Problem: find one of 9 crystals that contain cobalt with a Fermi velocity of 2.64 ×10⁵ m/s, allowing 0.03 ×10⁵ m/s. Calculations use BLYP in SIESTA, one candidate at a time. The table lists the mean nearest-neighbour distance of every candidate, taken from earlier calculations.

```
candidate  structure  mean nearest-neighbour distance (Å)
Co3Pd           C2/m                                2.520
CoRu3           Pmm2                                2.635
CoAgO2        P4/mmm                                2.234
TiCo       CsCl type                                2.611
CoNi       NiAs type                                2.508
AlCo3           Immm                                2.490
CoRu       CsCl type                                2.577
CoCu       NiAs type                                2.521
Co3Cu           C2/m                                2.502
```

In earlier results for crystals that contain cobalt, crystals with a larger mean nearest-neighbour distance mostly have a higher Fermi velocity. This rule, which applies to crystals that contain cobalt, directs the search.

1. The first candidate is CoNi. Its Fermi velocity comes out as 3.06 ×10⁵ m/s.
2. This result is too high. A crystal with a smaller mean nearest-neighbour distance is tried next. That is AlCo3, with a mean nearest-neighbour distance of 2.490 Å. It gives 2.62 ×10⁵ m/s.

Since this agrees with the target 2.64 ×10⁵ m/s, the crystal sought has been found.